The mean nearest-neighbour distance of GaInAs2 (P-4m2) should come to 2.5669 Å (tolerance 0.0008 Å). The strain along [110] under uniaxial stress is varied, and each setting is calculated with PBE in CP2K. We can set up runs at 0, +1, +2 and +3 % and at no other setting.

Starting at +2 %, the calculation gives 2.5684 Å. Stretching a crystal usually moves its atoms apart. With the value too high, that points to +1 % as the next setting. Result: 2.5646 Å. Between +1 % and +2 % the result passes 2.5669 Å, yet both miss the tolerance. There is no setting in between. Best available: +2 %, giving 2.5684 Å. By a straight line between the two, the target would be reached at roughly +1.6 %.